## Selection from films with (010) faces by work function

The aim was to find which of 11 films with (010) faces had a work function of 5.0 eV, within 0.1 eV. The work function was calculated for one candidate at a time with PBE in the unnamed code. Earlier calculations had already given the mean nearest-neighbour distance of every candidate. These values are listed below.

| candidate | crystal structure | film | mean nearest-neighbour distance (Å) |
|---|---|---|---|
| Na2LiRh3O6(010) | C2/m | 9.4 Å | 2.08 |
| CaZrSi2(010) | Amm2 | 6.1 Å | 2.64 |
| Fe3Co2Pt(010) | Cmmm | 11.7 Å | 2.49 |
| SiGe2Sn3C6(010) | Cm | 5.1 Å | 1.89 |
| W3MoSi8(010) | Cmmm | 7.9 Å | 2.55 |
| La6MgIn(010) | Cm | 7.5 Å | 3.37 |
| Si3Ge4SnPbC(010) | Cm | 5.8 Å | 2.30 |
| SiGe2Pb(010) | Cm | 8.4 Å | 2.52 |
| FeCoB2(010) | P2_1/m | 6.0 Å | 1.92 |
| HfVSi4(010) | Amm2 | 5.4 Å | 2.50 |
| K2SiPbTe4(010) | C2/m | 10.5 Å | 2.94 |

Earlier results for films with (010) faces showed that those with a larger mean nearest-neighbour distance mostly had a smaller work function. This guided the choice of candidates.

The first candidate was Si3Ge4SnPbC(010), with a work function of 4.5 eV. Since the value fell short of the target, FeCoB2(010), with its smaller mean nearest-neighbour distance of 1.92 Å, was taken next, giving 5.0 eV. This crystal met the target within the tolerance, so the search ended here.